### Screening crystals that contain sulfur for a prescribed minimum direct gap

Among 9 crystals that contain sulfur, we seek one with a minimum direct gap of 2.5 eV within 0.1 eV. The minimum direct gap is calculated for one candidate at a time with PBEsol in Elk. Structural relaxation preceded the present calculations and was carried out with PBE. The following table gives the known mean atomic mass for all candidates.

```
candidate        mean atomic mass (u)
Zn2SeS (P3m1)                    60.4
HgS (P3_221)                    116.3
GeS2 (I-42d)                     45.6
Cd3TeS2 (I-4m2)                  88.2
CdS (P6_3mc)                     72.2
ZnS (P6_3mc)                     48.7
Cd4SeS3 (P3m1)                   78.1
Cd2SeS (P3m1)                    84.0
Pb4Se3S (Pm-3m)                 137.2
```

Earlier results for crystals that contain sulfur show that those with a higher mean atomic mass mostly have a smaller minimum direct gap. This tendency guides the choice of candidates.

We begin with CdS, for which the minimum direct gap comes out as 0.9 eV. With the result too low, ZnS is selected for its lower mean atomic mass (48.7 u). Its calculated value is 1.9 eV. The value lies below the target. The next candidate, GeS2, has a lower mean atomic mass of 45.6 u and gives 2.5 eV. This crystal is therefore the one sought, and the search ends after three runs.